In this example we search for a value of the biaxial strain in the (0001) plane. At that value, the density of MgRh6P4 (P-6m2) should be 8.48 g/cm³, give or take 0.01 g/cm³. We use PET-MAD-S 1.6 in UPET for every run. Only the following settings can be chosen for a run: -1, 0, +1 and +2 %.

First we try +2 %. We obtain 8.29 g/cm³. The current value is too low. Here the physics helps, since stretching a crystal usually lowers its density. The next setting is therefore 0 %. It gives 8.41 g/cm³.

Draw a straight line through the last two runs. It reaches the target at about −1.2 %. The nearest available setting is −1 %, which gives 8.48 g/cm³. With 8.48 g/cm³ at −1 %, we are within the tolerance. So −1 % is our result. The search needed three runs.